At which strain along [001] under uniaxial stress does the band gap of BaSnO3 (cubic perovskite) reach 0.41 eV? We allow a tolerance of 0.01 eV and find the answer with PBE calculations in Quantum ESPRESSO. The settings available to us are limited to -1.5, -1, -0.5 and 0 %, so the search has to stay within these values.

As a starting point we choose 0 %, and the calculation gives 0.35 eV. With −1 %, the next run gives 0.41 eV. We chose this setting because the first run, made at one end of the range, gave a value that was too low, which leaves only the settings on one side. That result lies within the tolerance, and we can stop here. The search took two runs.